## Finding a crystal with a set estimated Vickers hardness among crystals of four elements

Among 12 crystals of four elements, the aim was an estimated Vickers hardness of 3.3 GPa to within 0.2 GPa. Each candidate was calculated in turn with PET-OMat-S+D3(BJ) in UPET.

Earlier calculations had given the bulk modulus for every candidate, as listed below.

| candidate | structure | bulk modulus (GPa) |
|---|---|---|
| Al2GaIn2N5 | Cm | 160.2 |
| AlGa2In2P5 | C222 | 75.3 |
| AlGa2In3P6 | P3m1 | 71.8 |
| AlGaIn2Sb4 | P-4m2 | 45.0 |
| AlGaSbAs | Pm | 58.2 |
| AlGaInAs3 | Cm | 63.2 |
| Al2GaP2N | I-4m2 | 106.1 |
| Al5Ga3Sb3As5 | Cm | 62.2 |
| Ga5SbAsP3 | P1 | 70.1 |
| In4SbAsP2 | Pm | 53.2 |
| GaInBP3 | P3m1 | 88.4 |
| Ga4InAs2P3 | P1 | 71.2 |

For crystals of four elements, a higher bulk modulus had mostly come with a higher estimated Vickers hardness in earlier results, so the search followed that trend.

The search began with AlGaInAs3, at 4.9 GPa. Since the result was too high, we chose AlGaIn2Sb4, with a lower bulk modulus of 45.0 GPa. It gave 3.2 GPa. This was the crystal the search had been looking for, found after two runs.